Our question is this: which strain along [100] under uniaxial stress brings the mean nearest-neighbour distance of Si11Ge3 (Imm2) to 2.3859 Å, to within 0.0006 Å? To find out, we run calculations with SevenNet-0 in SevenNet. Only the settings -1.5, 0, +1.5 and +3 % can be used for the runs, so we have to pick from this list.

The first run, at 0 %, gives 2.3823 Å. The current result is too low. We can use what we know, namely that stretching a crystal usually moves its atoms apart, to pick +1.5 % as the next setting. It gives 2.3845 Å.

The linear estimate from the last two runs is about +2.5 %. The closest setting we can use is +3 %, which gives 2.3859 Å. Good, that lies within the tolerance of the target value. The search ends here.